Question: at which strain along [001] under uniaxial stress does Hf2TiNbO8 (Cm) reach a transverse strain of 0.93 %, to within 0.09 %? The answer comes from PBEsol calculations run in VASP 6.6.1. The available runs cover -2.4, -1.2, +1.2 and +2.4 %, and nothing in between or beyond.

Starting at +2.4 %, we get -0.83 %. So far the result is too low. We know that a crystal that is stretched in one direction usually shrinks across it, so the search moves to +1.2 %. That run gives -0.44 %. The last two points, joined by a straight line, hit the target at about -3.0 %. At -2.4 %, the nearest setting on offer, the result is 0.97 %. That is within the tolerance, so the search stops here.